Which of 11 films with (11-20) faces has an electron affinity of 4.474 eV, within 0.070 eV? The electron affinity is calculated for one candidate at a time. The calculations use LDA in VASP 6.6.1. A separate method was used for the structures. They were relaxed with PBEsol first.

We start from known values. Earlier calculations give the band gap of all candidates, listed here.

```
candidate         crystal structure                     film  band gap (eV)
VAlC2(11-20)                    R3m                    9.8 Å          0.721
ScGaN2(11-20)                  P3m1                   10.1 Å          1.916
ScAlN2(11-20)                  P3m1                    6.7 Å          2.248
AgInTe2(11-20)                 P3m1                    9.1 Å          0.829
ZnSnTeC(11-20)                  R3m                    3.8 Å          0.700
AlIn2AsP2(11-20)               P3m1                    6.1 Å          0.498
In2TeC(11-20)                   R3m                    7.9 Å          0.639
LiAgCl2(11-20)                  R3m                    4.0 Å          3.255
Al5Sb3As2(11-20)                  –  11 Å, As at the surface          1.216
GaInSbAs(11-20)                 R3m                    4.3 Å          1.135
NaTaO3(11-20)                   R3c                   11.0 Å          2.947
```

The choice is guided by earlier results. In films with (11-20) faces, the band gap and the electron affinity mostly move in opposite directions. A larger band gap points to a smaller electron affinity. The first candidate is NaTaO3(11-20). Its electron affinity comes out at 3.903 eV. The value falls short. So the search moves to a smaller band gap. Next is ScAlN2(11-20), with 2.248 eV. It yields 2.460 eV. ScAlN2(11-20) shows the limits of the guide. Its result is further from the target. The band gap does not explain everything. The search goes on. Since that is too low, AlIn2AsP2(11-20) is run next for its smaller band gap (0.498 eV). It gives 4.984 eV. Use a straight line through the two latest results. It suggests a band gap of about 0.852 eV. The nearest candidate left is AgInTe2(11-20), at 0.829 eV. It gives 4.515 eV. The value lies within the tolerance. The crystal we wanted has been found.